For HfAl2PbO6 (P4/mmm), we ask which pressure gives a volume per atom of 9.969 Å³, with a tolerance of 0.010 Å³, and answer it with PBEsol runs in GPAW. Runs can be performed at 0, 2, 4 and 6 GPa, but not at any intermediate setting.

At 0 GPa, the first result is 10.156 Å³. So far the value is too high. We know that pressure lowers the volume per atom, so the search continues with 2 GPa and obtains 10.062 Å³. A straight line through the last two runs reaches the target at about 4.0 GPa. The nearest available setting, 4 GPa, gives 9.972 Å³. The target is met at 4 GPa, with 9.972 Å³, after three runs.

The runs are gathered in the table that follows, in the order they were performed.

| pressure (GPa) | volume per atom (Å³) |
|---|---|
| 0 | 10.156 |
| 2 | 10.062 |
| 4 | 9.972 |